## Adjustment of biaxial strain in its plane to reach the required minimum direct gap of Si3C5 (single layer)

For Si3C5 (single layer), the biaxial strain in its plane was sought at which the minimum direct gap equalled 1.30 eV to within 0.02 eV. All runs used LDA in CP2K. The calculations could be set up at -1.6, -0.8, 0, +0.8 and +1.6 % and at no other settings.

The first run, at -1.6 %, gave 0.92 eV. The search started from an end setting, where the value was found to be too low. This left settings on one side only. 0 % followed and yielded 1.21 eV.

A linear estimate from the last two results put the target at about +0.50 %. The run was made at +0.8 %, the closest setting, and gave 1.31 eV. The tolerance was met, and the search ended here.